# Reaching a target in-plane stress for Zr2NiPt (Amm2) by adjusting the biaxial strain in the (001) plane

We want the in-plane stress of Zr2NiPt (Amm2) to equal -1.55 GPa, within 0.30 GPa. The setting we vary is the biaxial strain in the (001) plane. Each run is a PET-OMAD-S calculation in UPET. Only the following settings can be chosen for a run: -1.5, -0.75, +0.75 and +1.5 %.

At +1.5 %, the first calculation yields 2.43 GPa. The current value is too high. Here the physics helps, since more stretching needs more tensile stress. The next setting is therefore -0.75 %. It gives -1.63 GPa. This result is within the tolerance. No more runs are needed. The runs also allow an interpolation. It puts the setting for exactly -1.55 GPa at about -0.706 %.